To find the biaxial strain in the (0001) plane that brings the mean nearest-neighbour distance of ZnSe (wurtzite) to 2.4371 Å (tolerance 0.0010 Å), we ran a series of MS2 calculations in GPAW 26.7.0. Within this study, runs can be made at -1.5, -0.75, 0, +0.75 and +1.5 % and at no other setting.

We started at 0 %, which gives 2.4469 Å. At this stage the result was too high. It is known that stretching a crystal usually moves its atoms apart, so -1.5 % was chosen next, giving 2.4275 Å. From a straight line through the two most recent points, the target lies at roughly -0.76 %. At -0.75 %, the closest setting available, we obtain 2.4370 Å. The result agrees with the target of 2.4371 Å within the tolerance, so the search stopped here.